**Finding the pressure that gives Zn3CdO4 (Cm) a chosen lattice parameter a**

The target is a lattice parameter a of 12.12 Å for Zn3CdO4 (Cm), within 0.02 Å. The setting to vary is the pressure. Each run uses PBE in VASP 6.6.1. Only the following settings can be computed: 0, 4, 8 and 12 GPa.

The first run is at 0 GPa. It gives 12.38 Å.

The value so far is too high. We know that pressure usually shortens the lattice parameters. The next setting is therefore 8 GPa. It gives 12.12 Å. This is close enough. The search is complete after two runs.